Which biaxial strain in the (100) plane brings ScTaO4 (P2_1) to the target band gap?

We want the biaxial strain in the (100) plane that brings the band gap of ScTaO4 (P2_1) to 4.398 eV, allowing 0.010 eV either way. Calculations with HSE06 in VASP settle this. Before these calculations, all structures were relaxed with PBEsol. The workflow supports runs at 0, +1.5, +3 and +4.5 % and at no other settings.

To begin with, we calculate at 0 % and get 4.643 eV.

A first run at the outermost setting gave a value that was too high. The only way to go from there is toward the other end, so we tried +3 % next and got 4.510 eV.

Following a straight line through the last two runs, the target falls at about +5.5 %. So the next run is at +4.5 %, the nearest available setting, giving 4.405 eV.

That is inside the tolerance for a target of 4.398 eV, so we stop after three runs.